Exercise: which of 13 crystals that contain silicon has a phonon-limited resistivity at 300 K of 10.3 μΩ cm, within 1.0 μΩ cm? The phonon-limited resistivity at 300 K is calculated with PBEsol in the unnamed plane-wave code, one candidate at a time.

Below, Drude plasma energy for each candidate, taken from earlier calculations.

<table>
<tr><th>candidate</th><th>structure</th><th>Drude plasma energy (eV)</th></tr>
<tr><td>TiMoSi4</td><td>C2/m</td><td>4.681</td></tr>
<tr><td>HfTiSi3Ge</td><td>C2</td><td>5.323</td></tr>
<tr><td>OsSi</td><td>CsCl type</td><td>6.161</td></tr>
<tr><td>HfTiSi2Ge2</td><td>F222</td><td>5.261</td></tr>
<tr><td>NbSi2</td><td>Fddd</td><td>3.875</td></tr>
<tr><td>Zr3MoSi2</td><td>Fmm2</td><td>3.454</td></tr>
<tr><td>WSi2</td><td>I4/mmm</td><td>2.769</td></tr>
<tr><td>HfCo2Si2</td><td>I4/mmm</td><td>4.492</td></tr>
<tr><td>MgAlSi</td><td>P4/nmm</td><td>6.978</td></tr>
<tr><td>HfNbSi2</td><td>R-3m</td><td>4.093</td></tr>
<tr><td>YRu2Si2</td><td>I4/mmm</td><td>4.706</td></tr>
<tr><td>TiMoSi2Ge2</td><td>F222</td><td>3.519</td></tr>
<tr><td>ZrTa2NbSi2</td><td>Fmm2</td><td>3.979</td></tr>
</table>

For crystals that contain silicon, earlier results show that those with a higher Drude plasma energy mostly have a lower phonon-limited resistivity at 300 K, so the choice follows Drude plasma energy. Calculating HfNbSi2 first yields a phonon-limited resistivity at 300 K of 50.4 μΩ cm. Too high, so the next pick has a higher Drude plasma energy: MgAlSi, 6.978 eV, giving 9.9 μΩ cm. This crystal meets the tolerance and ends the search.